For BaTiO3 (R3m), the goal is a volume per atom of 12.65 Å³, with a tolerance of 0.04 Å³. The setting to vary is the biaxial strain in the (0001) plane, and each run is a PBEsol calculation in GPAW. The available runs cover -1, 0, +1 and +2 % and nothing in between.

At 0 %, the first calculation yields 12.79 Å³.

It is known that stretching a crystal usually gives it more volume. With the current value too high, the search moves to −1 % and obtains 12.58 Å³.

None of the settings works. The target of 12.65 Å³ lies between the values from −1 % and 0 %, adjacent settings that both fall outside the tolerance. Of these, −1 % is closer, with 12.58 Å³. Interpolating linearly, the target corresponds to about −0.7 %.